# Volume per atom of ScMn2Sb2 (P-3m1) as a function of biaxial strain in the (0001) plane

At which biaxial strain in the (0001) plane does the volume per atom of ScMn2Sb2 (P-3m1) reach 22.27 Å³, within 0.01 Å³? This is determined by calculations with MACE-MPA-0 in MACE 0.3.16. No settings other than -2.4, -1.2, 0, +1.2 and +2.4 % were considered in the calculations.

First, a run at -1.2 % is performed, giving 21.81 Å³. The next run used 0 %, which gave 22.10 Å³. This setting was chosen on the side indicated by physics, since stretching a crystal usually gives it more volume and the preceding value was too low. A linear estimate through the last two results gives about +0.7 %. The closest available setting, +1.2 %, is used next and yields 22.27 Å³. The deviation from the target is within the tolerance. The search was therefore closed.